For MgHfTiO5 (Amm2), the aim was to find the biaxial strain in the (100) plane at which the density reaches 5.578 g/cm³, to within 0.010 g/cm³. The calculations were made with SevenNet-0 in SevenNet 0.13.0. The calculations can only be carried out at -3, -2, -1 and 0 %, so the answer is limited to these settings.

The starting point was 0 %, where the result was 5.440 g/cm³. With the result too low, I relied on the fact that stretching a crystal usually lowers its density. That points towards -2 %, which gave 5.571 g/cm³. With this result the target is met within the tolerance, after two runs.